I am searching 12 crystals of two elements for a minimum direct gap of 2.07 eV, within 0.20 eV, calculating one candidate at a time with PBE in CP2K.

Listing the mean nearest-neighbour distance of each candidate, taken from calculations done before:

```
candidate	structure	mean nearest-neighbour distance (Å)
Si3Ge	Pmn2_1	2.38
Ge2O3	P2_1/c	1.93
LaF3	Fm-3m	2.55
GeO2	P3_221	1.77
CuI	zinc blende	2.66
PtS	P4_2/mmc	2.34
SiO2	C2/m	1.70
Sr3P4	Fdd2	2.61
FeSe2	Pnnm	2.38
CdS2	Pa-3	2.31
LiO	P6_3/mmc	1.81
YN	P6_3/mmc	2.33
```

From what I have seen before for crystals of two elements, the minimum direct gap tends to fall as the mean nearest-neighbour distance rises. I pick candidates on that basis.

Starting with SiO2, I get a minimum direct gap of 5.47 eV.

Above target. Next candidate: CdS2, mean nearest-neighbour distance 2.31 Å, which is larger. It gives 1.32 eV.

The result is below the target, so I picked Ge2O3, with a smaller mean nearest-neighbour distance of 1.93 Å. Result: 1.92 eV.

Close enough to 2.07 eV. This is the one.